The minimum direct gap of Y2O3 (P-3m1) should come to 4.66 eV, within 0.02 eV. Runs with PBE in Quantum ESPRESSO 7.5 search for the pressure that gives it. Runs are possible only at 0, 2.5, 5 and 10 GPa.

First run at 0 GPa: 4.44 eV. The opening run took the outermost setting and fell short of the target. This leaves a single direction open. Moving to 5 GPa gives 4.67 eV. This meets the target of 4.66 eV within tolerance, and no further runs are needed.